### Search for a target band gap among crystals that contain antimony

The search covers 10 crystals that contain antimony, with the goal of a band gap of 1.39 eV to within 0.06 eV. Candidates are calculated one by one with r2SCANh as implemented in VASP. Before these calculations, the structures had been relaxed with PBEsol.

For all candidates, the mean atomic mass is available in advance, as shown below.

```
candidate  structure  mean atomic mass (u)
In4Sb3As       P-43m                 112.4
Ga3SbAs2        P3m1                  80.1
LiSb3O8       P2_1/c                  41.7
MgZnSbI         P3m1                  84.6
In4SbAs3       I-42m                 100.7
Ca3SbAs        Pm-3m                  63.4
GaInSb2          R3m                 107.0
AlSb        wurtzite                  74.4
Al4SbP3          R3m                  40.3
MgGeSb2       Pna2_1                  85.1
```

Earlier results for crystals that contain antimony show that those with a higher mean atomic mass mostly have a smaller band gap. This guides the choice of candidates.

1. Starting with In4Sb3As, the search obtains a band gap of 0.44 eV.
2. Because the last result is too low, the search moves to a crystal with a lower mean atomic mass, namely Ga3SbAs2 (80.1 u). The result is 0.46 eV.
3. Since the result is below the target, a crystal with a lower mean atomic mass is chosen next. This is LiSb3O8, whose mean atomic mass is 41.7 u, and its result is 2.59 eV.
4. The last two results, joined by a straight line, indicate a mean atomic mass of about 63.3 u. The next candidate is therefore Ca3SbAs, whose mean atomic mass of 63.4 u is closest, and the calculation gives 1.42 eV.

Since this result is within the tolerance of the target value, the search among the candidates is complete.